Among 14 crystals that contain nickel, we calculate the longitudinal speed of sound of one candidate at a time with PBEsol in the unnamed code, looking for one within 0.100 km/s of 5.184 km/s.

Here is the known mean atomic mass for each candidate:

| candidate | mean atomic mass (u) |
|---|---|
| NiPtGe (Pmmn) | 108.80 |
| Al2NiAg (Heusler) | 55.13 |
| Ti2Al9Ni2Cu2 (P3m1) | 38.87 |
| ZrNiGe2 (P4/nmm) | 73.79 |
| Mg2Ni3B (R-3m) | 39.25 |
| Ni5Cu4Pd3Sn4 (Pmmm) | 83.86 |
| AlNi (CsCl type) | 42.84 |
| ScZnNi (Cmcm) | 56.34 |
| CaNiCl3 (cubic perovskite) | 41.02 |
| NiSn2 (P-3m1) | 98.70 |
| NiPt2Sn (P4/mmm) | 141.89 |
| SrTaNiAs2 (I-4m2) | 95.42 |
| Fe3Ni (Cu3Au type) | 56.56 |
| FeNi (P4/mmm) | 57.27 |

Earlier results for crystals that contain nickel offer a useful guide: those with a higher mean atomic mass mostly have a lower longitudinal speed of sound. First up is CaNiCl3, and its longitudinal speed of sound is 4.810 km/s. The result is below the target, so we turn to a crystal with a lower mean atomic mass, namely Ti2Al9Ni2Cu2 (38.87 u), which gives 6.851 km/s. The value lies above the target. A crystal with a higher mean atomic mass should help, so Mg2Ni3B (39.25 u) is next, giving 6.802 km/s. So the search closes without a find. To reach the target of 5.184 km/s, the guiding rule and the numbers gathered so far call for a mean atomic mass between 39.25 u and 41.02 u. None of the candidates left to try sits there, and the nearest value we saw was 4.810 km/s, for CaNiCl3.